## Target mean nearest-neighbour distance of LuScBr2O2 (P4mm) and the corresponding biaxial strain in the (001) plane

This memo sets out a search for the biaxial strain in the (001) plane giving LuScBr2O2 (P4mm) a mean nearest-neighbour distance of 2.401 Å within 0.002 Å, using PBE+D3(BJ) calculations in VASP. Only the settings -3.6, -2.4, -1.2 and 0 % are available for calculation.

A first calculation at 0 % yields 2.431 Å. It is known that stretching a crystal usually moves its atoms apart. As the present value is too high, the next run uses -1.2 %, which returns 2.416 Å. A straight line through the last two runs reaches the target at about -2.4 %. The nearest available setting is -2.4 %, which gives 2.402 Å. That lies within tolerance, and no further runs are needed.

The runs described above are listed below in the order in which they were carried out.

```
strain (%)  mean nearest-neighbour distance (Å)
0                                         2.431
-1.2                                      2.416
-2.4                                      2.402
```